**The elastic constant C12 across crystals that contain gold and how to locate a target value**

The task is to find, among 10 crystals that contain gold, one whose elastic constant C12 is 71 GPa to within 5 GPa. Each candidate is calculated in turn with PBEsol in VASP 6.6.1. From earlier calculations we already know the formation energy of every candidate. These values are collected in the following table.

```
candidate    structure  formation energy (eV/atom)
InAu3            Fm-3m                      −0.096
AgAu3       Cu3Au type                      −0.051
NaAuTe        P6_3/mmc                      −0.488
LiAu3O2           R-3m                      −0.454
Ni3Au       Cu3Au type                       0.076
ZrCdAu6Se6          R3                      −0.245
Ba2AuP         Heusler                      −0.893
GaAu2BiO4        P-3m1                      −0.836
InNi2Au         P4/mmm                      −0.139
MnAu         CsCl type                       0.076
```

Earlier results for crystals that contain gold show that those with a higher formation energy mostly have a higher elastic constant C12. We use this to guide the choice.

1. The search starts at Ba2AuP, and the elastic constant C12 we obtain is 24 GPa.
2. We fell short, so next comes LiAu3O2, whose formation energy of −0.454 eV/atom is higher. Its result is 95 GPa.
3. A straight line through the last two results puts the target at a formation energy of about −0.602 eV/atom. Of the candidates left, NaAuTe comes nearest, with −0.488 eV/atom, and it gives 71 GPa.

This result agrees with 71 GPa within the tolerance, and the search ends with this crystal after three runs.